# Finding the biaxial strain in the (100) plane that gives ZnHgTeSe (Pmm2) a target mean nearest-neighbour distance

For ZnHgTeSe (Pmm2), I want the biaxial strain in the (100) plane that puts the mean nearest-neighbour distance at 2.6163 Å, within 0.0009 Å. The runs use PBE in VASP. Runs were possible only at -1, -0.5, 0, +0.5 and +1 %, so the answer is limited to these settings.

At 0 %, the first result is 2.6205 Å.

The value so far is too high. Since stretching a crystal usually moves its atoms apart, I moved to -0.5 %, which gave 2.6162 Å. This falls within the tolerance, so I ended the search.